I looked for the share of Sc replaced by Y at which the volume per atom of ScN (rock salt) comes to 11.50 Å³, within 0.20 Å³, using r2SCAN+rVV10 in VASP 6.6.1. We can only run the calculations at 0, 25, 50, 75 and 100 %.

Run one, at 50 %: 13.09 Å³. Since the result is too high and a single run shows no direction, I ran 0 % next. It gives 11.40 Å³.

The result is within the tolerance. The search is finished after two runs. An interpolation between the runs places exactly 11.50 Å³ at about 3.0 %.